Target: a density of 6.9 g/cm³, within 0.1 g/cm³. Candidates: 9 crystals of space group Pc that contain selenium. Each is calculated in turn with PET-MAD-S 1.6 in UPET 0.3.1.

Each candidate's mean atomic mass, known beforehand, is given below.

```
candidate     mean atomic mass (u)
Al2CuAgSe4                   67.66
HfSnSe4                     102.18
Ru2SnSeS2                    77.32
Pd2TeSeS2                    80.59
Cu3AsSe4                     72.68
HfTiSe4                      90.37
ZnSe2C2                      49.47
ZrWSe4                       98.49
CdCu2SnSe2S2                 72.53
```

Earlier results for crystals of space group Pc that contain selenium suggest that a higher mean atomic mass usually comes with a higher density. The search uses this.

For CdCu2SnSe2S2, the first candidate, the density comes out as 5.3 g/cm³. That is too low, so the next candidate has a higher mean atomic mass: HfSnSe4, at 102.18 u. It gives 7.1 g/cm³. Linear estimate: a mean atomic mass of about 98.89 u. Nearest remaining candidate: ZrWSe4, at 98.49 u. Result: 7.3 g/cm³. The result of ZrWSe4 is further from the target, not closer. So more than the mean atomic mass is at work. The search goes on. Since the value is too high, HfTiSe4 is tried next for its lower mean atomic mass of 90.37 u. It gives 6.9 g/cm³. That matches 6.9 g/cm³ within the tolerance. The search stops after four runs.